To locate the biaxial strain in the (0001) plane giving a minimum direct gap of 0.59 eV (within 0.02 eV) for GaIn3Se3S (P3m1), a series of PBE+D3(BJ) calculations was run in GPAW. The grid of settings comprised -1, -0.5, 0, +0.5 and +1 % only.

A first calculation was made at -0.5 % and gave 0.50 eV. A second run was needed to determine the direction, because the value was too low. At -1 % it gave 0.60 eV. This agreed with the target of 0.59 eV within the tolerance, and no more runs were needed after two runs. An interpolation of the results indicated that exactly 0.59 eV would be obtained at roughly -0.950 %.